The search covers 8 crystals with the rock-salt structure that contain phosphorus, with an elastic constant C12 of 35.8 GPa, within 1.0 GPa, as the aim. One candidate at a time is calculated with PBEsol in VASP 6.6.1.

Earlier calculations give the formation energy of each candidate, as listed in the table below.

```
candidate  formation energy (eV/atom)
SnP                             −0.08
BP                               0.55
GdP                             −1.64
GaP                             −0.06
AlP                             −0.37
YP                              −1.68
LaP                             −1.56
ScP                             −1.54
```

The choice is guided by earlier results for crystals with the rock-salt structure that contain phosphorus, in which the elastic constant C12 is mostly higher where the formation energy is higher. For AlP, the first candidate, the elastic constant C12 comes out as 60.0 GPa. Too high. Moving to a lower formation energy, the next candidate is ScP (−1.54 eV/atom), which gives 35.9 GPa. With this value inside the tolerance, the search is complete after two runs.